At which biaxial strain in the (001) plane does the mean nearest-neighbour distance of Pd4Se (P-42_1c) come to 2.4515 Å, within 0.0010 Å? This is found out here by a series of calculations with PET-OMAD-S, carried out in UPET. Calculations can be run only at the following settings: -1, -0.5, 0, +0.5 and +1 %.

A value of 2.4595 Å is found in the first run, which is made at +0.5 %.

So far the result is too high. It is known that stretching a crystal usually moves its atoms apart. Accordingly, −0.5 % is tried next, and 2.4449 Å is obtained.

From the last two runs, a straight line gives about −0.05 % for the target. The closest available setting, 0 %, is chosen, and 2.4521 Å is found.

The target is therefore met within the tolerance, and the search ends here after three runs.